## Selecting from films with (111) faces by ionisation energy

Which of 10 films with (111) faces has an ionisation energy of 6.649 eV, to within 0.200 eV? To answer this, the ionisation energy is calculated for one candidate at a time, with WC in SIESTA. The following table shows the mean nearest-neighbour distance of the candidates, as found in earlier calculations.

| candidate | crystal structure | film | mean nearest-neighbour distance (Å) |
|---|---|---|---|
| SrF2(111) | fluorite | 10.2 Å | 2.48 |
| BaF2(111) | fluorite | 14.5 Å | 2.64 |
| Rb2S(111) | – | 9 Å, Rb at the surface | 3.31 |
| Si3Cl(111) | – | 10 Å, H-capped, Cl at the surface | 2.23 |
| Ag2O(111) | Pn-3m | 5.4 Å | 2.07 |
| RbNaS(111) | – | 9 Å, Na at the surface | 3.28 |
| RbKS(111) | – | 9 Å, K at the surface | 3.30 |
| Si3F(111) | – | 10 Å, H-capped, F at the surface | 2.00 |
| Si3Br(111) | – | 10 Å, H-capped, Br at the surface | 2.31 |
| CsRbS(111) | – | 9 Å, Cs at the surface | 3.34 |

Since earlier results for films with (111) faces show the ionisation energy mostly to be lower when the mean nearest-neighbour distance is larger, the candidates are chosen with this in mind. We start with Si3Cl(111). Its ionisation energy is 5.590 eV. As the result lies below the target, the next choice is Si3F(111), with a smaller mean nearest-neighbour distance of 2.00 Å. It gives 6.589 eV. This crystal is therefore the one we were looking for, and no further candidates need checking.